### Matching a wanted band gap within crystals that contain bromine

We search 11 crystals that contain bromine for a band gap of 2.23 eV, within 0.20 eV, running G0W0@PBE in ABINIT on a single candidate at each step. All calculations use structures relaxed beforehand with PBEsol. The mean atomic mass of each candidate is already known and appears in the table below.

<table>
<tr><th>candidate</th><th>mean atomic mass (u)</th></tr>
<tr><td>CdHgPBr (Pmm2)</td><td>106</td></tr>
<tr><td>KBr (CsCl type)</td><td>60</td></tr>
<tr><td>CsSnI2Br (P4/mmm)</td><td>117</td></tr>
<tr><td>LiCuBrCl (P3m1)</td><td>46</td></tr>
<tr><td>LiBr (rock salt)</td><td>43</td></tr>
<tr><td>Cs3BrCl2 (P-3m1)</td><td>92</td></tr>
<tr><td>KPbBr3 (cubic perovskite)</td><td>97</td></tr>
<tr><td>LiAg2BrCl2 (P3m1)</td><td>62</td></tr>
<tr><td>CaBr2 (rutile)</td><td>67</td></tr>
<tr><td>TlPbBr3 (cubic perovskite)</td><td>130</td></tr>
<tr><td>RbBr (zinc blende)</td><td>83</td></tr>
</table>

Among crystals that contain bromine, a higher mean atomic mass mostly goes with a smaller band gap, according to earlier results. The search uses this to choose among the candidates.

The search begins with Cs3BrCl2. Its band gap comes out at 7.29 eV. The result lies above the target. We move to a higher mean atomic mass and take TlPbBr3 (130 u), which yields 2.27 eV. This crystal matches the target of 2.23 eV, so no further candidate is needed.